### The strain along [0001] under uniaxial stress at which ZnS (P6_3mc) reaches a given mean nearest-neighbour distance

To find the strain along [0001] under uniaxial stress at which ZnS (P6_3mc) has a mean nearest-neighbour distance of 2.3321 Å (within 0.0010 Å), calculations were run with Stillinger-Weber using LAMMPS 22 Jul 2025. Within this data set, results can only be looked up at -1.5, -0.75, 0, +0.75 and +1.5 %.

At 0 %, the first calculation gives 2.3404 Å. The current value is too high, and stretching a crystal usually moves its atoms apart. The search therefore moves to −1.5 %, which gives 2.3291 Å.

From a straight line through the last two points, the target lies at about −1.10 %. The run at −0.75 %, which is closest to that, gives 2.3343 Å. No setting meets the tolerance. The target of 2.3321 Å lies between the results for −1.5 % and −0.75 %, which are neighbouring settings, but neither result is close enough. The closest is −0.75 %, with 2.3343 Å. A straight line between the two results reaches 2.3321 Å at about −1.07 %.